### Locating a target minimum direct gap within films with (110) faces

Among 9 films with (110) faces, a crystal with a minimum direct gap of 1.03 eV (tolerance 0.20 eV) is sought. Each candidate is calculated separately with LDA in the unnamed code.

The mean nearest-neighbour distance of each candidate, known from earlier calculations, is listed below.

```
candidate     crystal structure                    film  mean nearest-neighbour distance (Å)
InSb(110)           zinc blende                  18.2 Å                               2.7842
AlAgTe2(110)              I-42d                   8.8 Å                               2.5973
CaF2(110)              fluorite                  15.1 Å                               2.2672
TiO2(110)                rutile                   9.6 Å                               1.8659
GaSb(110)                     –  9 Å, Sb at the surface                               2.6082
Li2SiO3(110)             Cmc2_1                   9.2 Å                               1.6725
Ga2SbAs(110)                  –  9 Å, As at the surface                               2.4952
PbTe(110)             rock salt                   4.5 Å                               2.9824
SiS2(110)                 I-42d                   9.5 Å                               2.0741
```

Earlier results for films with (110) faces show that those with a larger mean nearest-neighbour distance mostly have a smaller minimum direct gap. This guides the choice of candidates. For AlAgTe2(110), the first crystal calculated, the minimum direct gap comes out as 1.44 eV. To lower the result, GaSb(110) is chosen, whose mean nearest-neighbour distance is larger (2.6082 Å). Its value is 0.97 eV. This is the crystal that was looked for. No further candidates are examined.